# Tuning the mean nearest-neighbour distance of MnZn4S5 (P3m1) by biaxial strain in the (11-20) plane

The aim was to find the biaxial strain in the (11-20) plane at which MnZn4S5 (P3m1) has a mean nearest-neighbour distance of 2.3176 Å, to within 0.0010 Å, using MACE-MPA-0+D3(BJ) calculations in MACE. The available runs are restricted to -2.4, -1.6, -0.8 and 0 %, and intermediate settings were not computed.

Starting at 0 %, we obtain 2.3330 Å. Given that stretching a crystal usually moves its atoms apart, a value that is too high points toward −1.6 %, and the run there gave 2.3180 Å. That settles it: −1.6 % gives 2.3180 Å, which meets the target.